This section locates, by MACE-MPA-0 calculations in MACE, the biaxial strain in the (0001) plane for which the density of BiFeO3 (R3c) equals 7.59 g/cm³ within 0.02 g/cm³. Calculations are available only at 0, +1, +2 and +3 %.

The first run, at 0 %, gives 7.91 g/cm³. It is known that stretching a crystal usually lowers its density. As the result was too high, the search moved to +1 % and obtained 7.81 g/cm³.

The linear estimate from the last two runs places the target near +3.2 %. We run at +3 %, the closest available setting, and obtain 7.59 g/cm³. This value falls within the tolerance, and no further runs are needed.